We determine, with PBEsol calculations in GPAW, the biaxial strain in the (001) plane that brings the mean nearest-neighbour distance of ZrTiO4 (Cmmm) to 1.9778 Å within 0.0010 Å. Calculations are available only at -1, -0.5, 0, +0.5 and +1 %.

We start at 0 %, which gives 1.9866 Å. Given that stretching a crystal usually moves its atoms apart and that the present value is too high, the next run uses -1 %. Its result is 1.9772 Å. With this result inside the tolerance, the search is complete after two runs. Exactly 1.9778 Å would require about -0.936 %, as interpolation between the runs shows.